**Ti2TaNb3N6 (Cm): the biaxial strain in the (100) plane needed for a wanted in-plane stress**

The aim is to find the biaxial strain in the (100) plane at which Ti2TaNb3N6 (Cm) has an in-plane stress of −7.01 GPa, to within 1.00 GPa. I use PET-OMat-S in UPET 0.3.1. The settings I can compute are limited to -2.4, -1.2, +1.2 and +2.4 %.

I start at −2.4 % and obtain −16.49 GPa. The value so far is too low. Since more stretching needs more tensile stress, I moved to +1.2 %, which gives 6.26 GPa. From a straight line through the last two points, the target lies at roughly −0.9 %. I use −1.2 % and get −7.67 GPa. −1.2 % gives −7.67 GPa, which is close enough to −7.01 GPa. That completes the search in three runs.